### Screening crystals of four elements for a given formation energy

We searched 11 crystals of four elements for one with a formation energy of −1.769 eV/atom, to within 0.100 eV/atom. Candidates were calculated one after the other with SevenNet-l3i5 in SevenNet. For all candidates, the mean atomic mass is already known. The values are given in the following table.

| candidate | mean atomic mass (u) |
|---|---|
| Li2BiSbS4 (Pmma) | 59.1 |
| AlPd6BBi (P-6) | 98.4 |
| Li2HIO (Pnma) | 31.6 |
| YNbPb2O6 (P4/mmm) | 69.2 |
| LuYAl2O6 (P4/mmm) | 41.4 |
| ZrTi2Pb3O9 (P4/mmm) | 63.5 |
| NiCuPd2Sn4 (C2/m) | 101.2 |
| GaInCd3O6 (R3m) | 56.2 |
| Cd2Hg2SeS3 (P3m1) | 100.1 |
| Y4ZrHf3O14 (R-3m) | 54.8 |
| YAlSi2O7 (C2) | 25.8 |

The choice is guided by earlier results for crystals of four elements: those with a higher mean atomic mass mostly also have a higher formation energy.

The first candidate is NiCuPd2Sn4, whose formation energy comes out as −0.325 eV/atom.

Since the result is too high, we moved to a lower mean atomic mass and calculated YNbPb2O6 (69.2 u), obtaining −2.085 eV/atom.

This is too low, so the next candidate should have a higher mean atomic mass. We chose AlPd6BBi, with a mean atomic mass of 98.4 u, which gives −0.407 eV/atom.

Taken together, the results so far and the rule that guided the search place the wanted crystal at a mean atomic mass between 69.2 u and 98.4 u. None of the candidates not yet computed falls within this interval, so the search ends here. The closest result was obtained for YNbPb2O6, at −2.085 eV/atom.